For La2Ga5In5Co (I-4m2), what biaxial strain in the (100) plane gives a strain normal to the plane of -0.38 % within 0.08 %? Calculations with PBE, done in the unnamed code, will tell us. Runs were not possible at arbitrary settings. We could use -1, -0.5, +0.5 and +1 % and no others.

A first run at +1 % returns -0.72 %. The result so far is too low. Since a crystal that is stretched in a plane usually gets thinner across it, the next setting should lie on the side that corrects this, so we ran -0.5 %, which gave 0.41 %. Assuming the result changes linearly through the last two runs, the target lies at about +0.55 %. Using the nearest possible setting, +0.5 %, we obtain -0.39 %. This result meets the target within the tolerance, so we stopped the search at this point.